The task is to find the share of Nb replaced by Ta that gives NbN (I4_1md) a band gap of 0.31 eV within 0.02 eV. Each run is a BLYP calculation in Quantum ESPRESSO. The crystal structures were relaxed with r2SCAN beforehand, and these calculations use those geometries. Only 0, 25, 50, 75 and 100 % are available as settings for the runs.

Starting at 25 %, the result is 0.41 eV. That is too high, and one run does not show which way to go, so the second run is at 75 %. It gives 0.55 eV.

That moved away from the target, so I switched to 0 %, on the opposite side, which gives 0.30 eV. That result is within the tolerance of the target, which ends the search. Between the calculated points, 0.31 eV would be hit at about 2.3 %.